Electron affinity of MgSnO3 (R-3) as a function of thickness of a film with (0001) faces

We want the thickness of a film with (0001) faces that brings the electron affinity of MgSnO3 (R-3) to 2.50 eV. A deviation of up to 0.04 eV is accepted. The runs use PBEsol, in Quantum ESPRESSO. We can only run the calculations at 4.7, 9.4, 14.1 and 18.8 Å.

A first calculation at 14.1 Å gives 3.26 eV. That is too high. One run cannot show which way to go, so we try a second setting, at 4.7 Å. It gives 2.48 eV. The target is met, so the search finishes.